The task is to set the thickness of a hydrogen-capped film with (110) faces so that the minimum direct gap of Sn (diamond) is 1.818 eV, give or take 0.060 eV. We use r2SCAN calculations in the unnamed plane-wave code. The runs are limited to 4.7, 7.1, 9.5 and 11.8 Å.

At 11.8 Å, the first run gives 0.549 eV.

The search started at one end of the range, and the result was too low. That leaves only the settings on one side. I chose 9.5 Å for the next run. The result was 0.783 eV.

The last step went the right way, but not far enough. So we go further, to 7.1 Å. This gives 1.161 eV.

The last step helped, but it was too small. The next run is at 4.7 Å, further on. It gives 1.833 eV.

This result is within the tolerance. The search took four runs in total.